### A screen of crystals of four elements for a chosen effective electron mass

The question was which of 10 crystals of four elements had an effective electron mass of 0.14 mₑ, within 0.02 mₑ. We calculated the effective electron mass one candidate at a time, with PBE+D3(BJ) in SIESTA. Before these calculations, the structures were relaxed with PBEsol.

The table shows the minimum direct gap of the candidates, as found in earlier calculations.

```
candidate    structure  minimum direct gap (eV)
AlInCu2O4        P-3m1                    1.375
Sr2Li2TeC       Pmn2_1                    0.635
Cs2RbInF6        Fm-3m                    5.704
Zn2CdSeS2         P3m1                    0.943
MgZnGe2O6           R3                    3.136
Mg2Hg2OF6         Pmmn                    2.148
ZnCdSn2O6           R3                    1.437
GaIn4AsP4           Cm                    0.633
Al2GaIn2As5        R3m                    0.403
Mg2Zn2OF6         Pmmn                    4.064
```

We relied on a trend seen in crystals of four elements. Where the minimum direct gap was larger, the effective electron mass was mostly larger too. The next candidate was picked on that basis. We started with Mg2Zn2OF6. It gave 0.44 mₑ. The result was above the target. We chose AlInCu2O4, whose minimum direct gap was smaller at 1.375 eV. It gave 0.50 mₑ. The value for AlInCu2O4 went the wrong way. Minimum direct gap did not explain everything. We kept searching. Since the value is too high, a candidate with a smaller minimum direct gap follows, namely Al2GaIn2As5 with 0.403 eV. The calculation gives 0.05 mₑ. A linear estimate placed the target at a minimum direct gap of about 0.597 eV. Among the remaining crystals, GaIn4AsP4 was closest at 0.633 eV. It came out at 0.06 mₑ. The result was below the target. We chose Zn2CdSeS2, whose minimum direct gap was larger at 0.943 eV. It gave 0.13 mₑ. This was the crystal we were looking for. The search stopped.